Using share of Bi replaced by Sn to steer BaMg2Bi2 (P-3m1) toward a chosen lattice parameter a

We look for the share of Bi replaced by Sn that brings the lattice parameter a of BaMg2Bi2 (P-3m1) to 4.8277 Å, within 0.0030 Å, calculating each setting with PBEsol in VASP. The settings available for the runs are 0, 8.33, 16.67 and 25 %, and no others.

At 0 %, the first result is 4.8527 Å.

The value from the first run, made at the extreme setting, is too high. With only one direction left, we take 8.33 % next. The result is 4.8475 Å.

The last step went the right way but not far enough, so we go further, to 16.67 %. It gives 4.8294 Å.

This meets the target of 4.8277 Å within the tolerance. The search is complete.